# Finding the strain along [001] under uniaxial stress that gives LaScNb2O8 (I-4) the wanted density

For LaScNb2O8 (I-4), we search for the strain along [001] under uniaxial stress that gives a density of 5.68 g/cm³, with a tolerance of 0.01 g/cm³. The calculations use PBEsol in VASP 6.6.1. You can pick from -3, -1.5, 0, +1.5 and +3 %, and no other settings are possible for the runs.

The first run, at 0 %, gives 5.63 g/cm³.

It helps to remember that stretching a crystal usually lowers its density. Our value is too low, so -1.5 % is the next setting on the right side, and it gives 5.67 g/cm³. This is within the tolerance of the target, so the search stops here.